A crystal of the required maximum zone-centre phonon frequency without LO shift among crystals that contain magnesium

We searched among 11 crystals that contain magnesium for one with a maximum zone-centre phonon frequency without LO shift of 1056.63 cm⁻¹, within 30.00 cm⁻¹, calculating the maximum zone-centre phonon frequency without LO shift of one candidate at a time with PBEsol in the unnamed code.

Each candidate's mean nearest-neighbour distance had been calculated earlier. The values were as follows.

```
candidate           mean nearest-neighbour distance (Å)
MgAu (CsCl type)                                  2.821
Mg2Cd2HgTe5 (R3m)                                 2.798
NaMgAlS3 (C2/c)                                   2.334
CaMgSi2O6 (C2/c)                                  1.734
MgHgSe2 (I-42d)                                   2.591
MgZn3Te2Se2 (P3m1)                                2.527
Mg2PN3 (Cmc2_1)                                   1.784
Mg2SnO4 (P-3m1)                                   1.981
Mg3Fe3As4 (P-43m)                                 2.431
Mg3ZnO4 (P4/mmm)                                  2.103
LiMg2GaS4 (I-42m)                                 2.343
```

For crystals that contain magnesium, earlier results indicated that a larger mean nearest-neighbour distance mostly went with a lower maximum zone-centre phonon frequency without LO shift. We used this to choose among the candidates. A first run was made for Mg2Cd2HgTe5, giving 268.63 cm⁻¹. The value lay below the target, so the search moved to a smaller mean nearest-neighbour distance. For Mg2PN3, with 1.784 Å, the calculation gave 984.76 cm⁻¹. The last value fell short of the target, so CaMgSi2O6, with its smaller mean nearest-neighbour distance of 1.734 Å, was calculated next, giving 1044.23 cm⁻¹. The result was within the tolerance of the target, which identified this crystal as the one sought.